A crystal with the wanted shear modulus among crystals that contain aluminium

Which of 16 crystals that contain aluminium reaches a shear modulus of 25.01 GPa, within 4.00 GPa? We compute candidates one by one using PET-OMAD-S+D3(BJ) in UPET 0.3.1.

Below, the table gives each candidate with its mean nearest-neighbour distance from earlier calculations.

| candidate | mean nearest-neighbour distance (Å) |
|---|---|
| Al2Cu2SeS3 (C2) | 2.259 |
| Al4SbAs3 (R3m) | 2.456 |
| AlB5P3N3 (Cm) | 1.605 |
| YAl2InN4 (R3m) | 2.164 |
| Al5InP6 (Cm) | 2.356 |
| Al5Ga3In4As6P6 (P1) | 2.411 |
| Al3In5P4N4 (P3m1) | 2.185 |
| AlGa2As3 (P3m1) | 2.428 |
| Al2SbAs (P-4m2) | 2.505 |
| Al3InSb3As (R3m) | 2.557 |
| YAl4N5 (I4/m) | 1.971 |
| GaAlP2 (R3m) | 2.339 |
| ScAl3B4N8 (Pm) | 1.638 |
| AlInAsP (Pmm2) | 2.427 |
| Al3AsPN (P3m1) | 2.131 |
| Al4AsP3 (P-43m) | 2.364 |

For crystals that contain aluminium, earlier results link a larger mean nearest-neighbour distance to a lower shear modulus in most cases. That guides which candidate comes next.

1. The calculation for Al4AsP3, our first pick, gives 39.99 GPa.
2. Since the value is too high, we try Al4SbAs3, which has a larger mean nearest-neighbour distance (2.456 Å). Result: 32.53 GPa.
3. The linear estimate from the last two results points to a mean nearest-neighbour distance near 2.549 Å. The closest remaining candidate is Al3InSb3As, at 2.557 Å. Result: 26.35 GPa.

This is the crystal we want, and the search ends.